Finding a wanted bulk modulus among crystals of four elements

Among 13 crystals of four elements, I wanted to find one with a bulk modulus of 168.50 GPa, allowing 8.00 GPa. Rather than calculating all of them, I computed the bulk modulus with r2SCAN in the unnamed plane-wave code for one candidate after another. From earlier calculations, the volume per atom of each candidate is already known. I list these values in the following table.

<table>
<tr><th>candidate</th><th>structure</th><th>volume per atom (Å³)</th></tr>
<tr><td>NbMoCN</td><td>P3m1</td><td>10.653</td></tr>
<tr><td>ZrTiGe2O8</td><td>Immm</td><td>10.509</td></tr>
<tr><td>Sn4TeSeS6</td><td>R3m</td><td>25.455</td></tr>
<tr><td>ZrTiAl4O10</td><td>Amm2</td><td>10.642</td></tr>
<tr><td>GaAg2BTe4</td><td>I-4</td><td>27.454</td></tr>
<tr><td>ZrTiNi2Ge2</td><td>P-4m2</td><td>15.803</td></tr>
<tr><td>Cs2ScInBr6</td><td>Fm-3m</td><td>38.479</td></tr>
<tr><td>ScGa2InO6</td><td>P-3m1</td><td>11.247</td></tr>
<tr><td>Al3AsPN</td><td>P3m1</td><td>17.605</td></tr>
<tr><td>Al2Ga2AsP3</td><td>Fmm2</td><td>20.987</td></tr>
<tr><td>Ti2GaNi2P</td><td>R3m</td><td>14.255</td></tr>
<tr><td>GeSnSeS3</td><td>C2/m</td><td>22.555</td></tr>
<tr><td>TiNbAlMo</td><td>F-43m</td><td>16.349</td></tr>
</table>

For crystals of four elements, previous results indicate that the bulk modulus is mostly lower when the volume per atom is larger. This tells me which candidate to take next.

A first calculation, for GaAg2BTe4, gives 53.05 GPa. Too low. The next choice is therefore TiNbAlMo, with a smaller volume per atom of 16.349 Å³. Its result is 173.42 GPa. This is the crystal I was looking for, so the search ends here, after two runs.